**Searching among crystals that contain sodium for a prescribed band gap**

There are 8 crystals that contain sodium to choose from, and the aim is a band gap of 3.078 eV, within 0.100 eV. Each candidate's band gap is computed separately at the LDA level in Elk. The crystal structures had previously been relaxed with PBE. Each candidate's mean atomic mass is known from the outset and appears in the table that follows.

<table>
<tr><th>candidate</th><th>structure</th><th>mean atomic mass (u)</th></tr>
<tr><td>CsNaHI</td><td>P4mm</td><td>71.0</td></tr>
<tr><td>KNaHI</td><td>P4mm</td><td>47.5</td></tr>
<tr><td>NaCuSn</td><td>P6_3/mmc</td><td>68.4</td></tr>
<tr><td>KNaNbSbO6</td><td>F-43m</td><td>37.3</td></tr>
<tr><td>RbNaHI</td><td>P4mm</td><td>59.1</td></tr>
<tr><td>Na3I2Cl</td><td>P-3m1</td><td>59.7</td></tr>
<tr><td>NaCl</td><td>rock salt</td><td>29.2</td></tr>
<tr><td>NaAgSn</td><td>P6_3/mmc</td><td>83.2</td></tr>
</table>

Earlier results for crystals that contain sodium show that those with a higher mean atomic mass mostly have a smaller band gap, and this guides the choice of candidate. The first candidate is Na3I2Cl, whose band gap comes out at 2.962 eV. As the result falls short of the target, the next candidate should have a lower mean atomic mass. RbNaHI, with 59.1 u, yields 2.947 eV. That RbNaHI moves the result away from the target indicates that the mean atomic mass is only a partial guide. The search is continued. As the result falls short of the target, the next candidate should have a lower mean atomic mass. KNaHI, with 47.5 u, yields 3.143 eV. As the value lies within the tolerance of the target, this crystal is the one sought, found after three runs.